**The volume per atom of TaWN2 (Pmm2) as a function of share of N replaced by C**

Target: a volume per atom of 10.73 Å³ for TaWN2 (Pmm2), within 0.02 Å³. Setting: share of N replaced by C. Method: PBE in VASP. Calculations are available only at 0, 25, 50, 75 and 100 %.

We start at 75 %. This gives 10.91 Å³. The result is too high. To find the direction, we run at 25 % and obtain 10.69 Å³.

The target lies between the results at 25 % and 75 %. The next run, at 50 %, gives 10.79 Å³. No setting meets the tolerance. The target of 10.73 Å³ lies between the results for 25 % and 50 %, two neighbouring settings. The closer one is 25 %, with 10.69 Å³. A straight line between the two results reaches the target near 35 %.

The table below lists all runs in the order in which they were made.

```
share replaced (%)  volume per atom (Å³)
75                                 10.91
25                                 10.69
50                                 10.79
```